**Finding the biaxial strain in the (001) plane that gives GaIn5Sb4P2 (Cm) a chosen density**

Which biaxial strain in the (001) plane brings the density of GaIn5Sb4P2 (Cm) to 5.626 g/cm³, give or take 0.020 g/cm³? Runs with PET-MAD-S 1.6+D3(BJ) in UPET 0.3.1 settle it. The available runs cover -2, -1, 0, +1 and +2 % and nothing in between.

The first run, at +1 %, gives 5.395 g/cm³. It is known that stretching a crystal usually lowers its density. With the current value too low, the search moves to −1 % and obtains 5.545 g/cm³.

A straight line through the last two runs reaches the target at about −2.1 %. The nearest available setting is −2 %, which gives 5.622 g/cm³. This lies close enough to the target to end the search.

Listed below, in order of execution, are the runs that the text has just walked through.

```
strain (%)  density (g/cm³)
1                     5.395
−1                    5.545
−2                    5.622
```